**Screening of crystals of space group Immm that contain tin for a wanted volume per atom**

Calculations with PBE in VASP 6.6.1 are made for one candidate at a time, to find which of 12 crystals of space group Immm that contain tin has a volume per atom of 28.29 Å³ within 0.90 Å³. Each candidate is listed below with its mean atomic mass, known in advance.

\begin{tabular}{lr}
\hline
candidate & mean atomic mass (u) \\
\hline
Sn2TeO3 & 69 \\
Zn2SnN2 & 55 \\
Mg3Sn2N2 & 48 \\
Ge3SnO8 & 39 \\
Ga2SnO2 & 58 \\
GeSn2Se3 & 91 \\
SnTe3 & 125 \\
SnO2 & 50 \\
SnTe & 123 \\
Ti2SnTe2 & 94 \\
Sn2F & 85 \\
Sn & 119 \\
\hline
\end{tabular}

It is known from earlier results for crystals of space group Immm that contain tin that the volume per atom is mostly larger when the mean atomic mass is higher. The search is directed accordingly.

SnO2 is calculated first and yields 11.38 Å³.

The result falls short of the target, and a candidate with a higher mean atomic mass is therefore chosen, namely Sn (119 u). It yields 28.05 Å³.

The target value of 28.29 Å³ is reached with this crystal, after two runs in total.